I look among 15 crystals that contain silicon for one with a minimum direct gap of 2.479 eV, to within 0.100 eV. Each candidate is calculated in turn with PBE in CP2K. From earlier calculations I already have the volume per atom of each candidate:

```
candidate           volume per atom (Å³)
SiPbO4 (P2_1)                     16.538
Si3N4 (P6_3/m)                    10.631
Ti3SiO8 (Pm)                      15.594
Si4Ge (C2)                        21.041
ZnSiO3 (R-3)                       9.377
Li6MoSiO8 (Pm)                    11.023
ZnSiO3 (R3c)                       8.714
SiGe (C2/m)                       22.046
SiPbC2 (P3m1)                     14.610
Si3N4 (Fd-3m)                      8.454
PtSi3P2 (P1)                      17.385
HfSiGeS6 (P2)                     32.398
ZrSiSnO6 (P2)                     20.728
ZrHfSi2Se8 (I-4m2)                25.242
ZrSi2SnO8 (I-4m2)                 11.290
```

For crystals that contain silicon, earlier results suggest that the minimum direct gap is mostly smaller where the volume per atom is larger. I pick candidates on that basis.

First candidate: ZrSi2SnO8. Its minimum direct gap comes out as 2.192 eV.

Too low, so next a crystal with a smaller volume per atom: ZnSiO3 (R-3), at 9.377 Å³. It gives 3.731 eV.

The linear estimate from the last two results is a volume per atom of roughly 10.933 Å³. The closest remaining candidate is Li6MoSiO8, at 11.023 Å³. Result: 2.545 eV.

This crystal meets the target of 2.479 eV, and the search is over.